**Which of the crystals of space group P2/m meets a target formation energy?**

From a pool of 10 crystals of space group P2/m, one candidate at a time is calculated with r2SCAN in GPAW, with the goal of finding a formation energy of -0.7159 eV/atom to within 0.0300 eV/atom. For each candidate, the mean atomic mass is available in advance and is shown below.

| candidate | mean atomic mass (u) |
|---|---|
| W3MoSi8 | 72.7 |
| CuAu3Sn4 | 141.2 |
| Ti2NbMoC4 | 41.6 |
| Nb2O5 | 38.0 |
| TiTa5Ru6 | 129.9 |
| TiTa2NbC4 | 68.8 |
| Zn2PbN2 | 73.2 |
| NiIrRu2Si8 | 56.5 |
| AlCdS2Cl | 47.8 |
| Pb8Se5S3 | 134.3 |

Earlier results for crystals of space group P2/m indicate that those with a higher mean atomic mass mostly also have a higher formation energy, and this trend guides the choice of candidates. The first candidate, TiTa5Ru6, gives a formation energy of -0.4703 eV/atom. Since the result lies above the target, the next candidate should have a lower mean atomic mass. The choice is Zn2PbN2 (73.2 u), giving 0.4904 eV/atom. With Zn2PbN2, the result diverges from the target despite the rule of thumb, suggesting that factors other than the mean atomic mass also play a role. The search goes on. Since the result lies above the target, the next candidate should have a lower mean atomic mass. The choice is Ti2NbMoC4 (41.6 u), giving -0.7285 eV/atom. The target is reproduced within the tolerance, and this crystal is accordingly selected.